This part of the data set records a search for the strain along [1-100] under uniaxial stress that brings the band gap of Ga2O3 (R-3c) to 2.510 eV, to within 0.020 eV, using calculations with WC in SIESTA. The calculations start from crystal structures that had previously been relaxed with r2SCAN. Because runs are possible only at 0, +1.5, +3 and +4.5 %, any setting outside this list lies beyond what the data set can address.

The initial run is made at +1.5 % and gives 2.639 eV. This is too high, and a single run does not show which way to move, so a second run is made at +3 %, which gives 2.554 eV.

That step moved toward the target without reaching it. Going further in the same direction, the run at +4.5 % gives 2.453 eV. Although the target of 2.510 eV lies between the results of +3 % and +4.5 %, which are neighbours among the available settings, neither result is within the tolerance, so no setting was found. Of the two, +3 % is closer, at 2.554 eV, and a straight line through both results reaches the target near +3.7 %.